Selecting by band gap among crystals that contain sulfur

Among 13 crystals that contain sulfur, I wanted to find one with a band gap of 2.97 eV, allowing 0.10 eV. Rather than calculating all of them, I computed the band gap with r2SCAN+D3(BJ) in VASP for one candidate after another. The crystal structures used here had previously been relaxed with PBEsol. I list here the mean atomic mass of the candidates, a quantity already available for all of them.

| candidate | mean atomic mass (u) |
|---|---|
| SiSeS (P1) | 46.37 |
| Sm2TeS2 (P-3m1) | 98.49 |
| Cd5HgSe4S2 (P3m1) | 95.22 |
| ZnS (zinc blende) | 48.72 |
| Mg2Pb3SeS4 (Imm2) | 87.74 |
| ZnS (wurtzite) | 48.72 |
| LiGaS2 (I-42d) | 35.20 |
| Ba5In4Te4S7 (Imm2) | 94.04 |
| CdHgTeS (P3m1) | 118.16 |
| ZnCd5Se4S2 (P3m1) | 83.95 |
| NaBiS2 (R-3m) | 74.02 |
| MgZnCd2S4 (P3m1) | 55.34 |
| SnS2 (Fd-3m) | 60.94 |

In earlier results for crystals that contain sulfur, the mean atomic mass and the band gap have mostly moved in opposite directions, a higher mean atomic mass going with a smaller band gap. I follow this trend in picking the next candidate.

For Sm2TeS2, the first candidate, I obtain 0.00 eV. The result is below the target. Moving to a lower mean atomic mass, I took LiGaS2, at 35.20 u, which gives 3.53 eV. On a linear estimate, the target corresponds to a mean atomic mass of about 45.24 u. Among the candidates not yet tried, SiSeS is closest with 46.37 u. Its result is 2.95 eV. This crystal is the one sought, and three runs were enough to find it.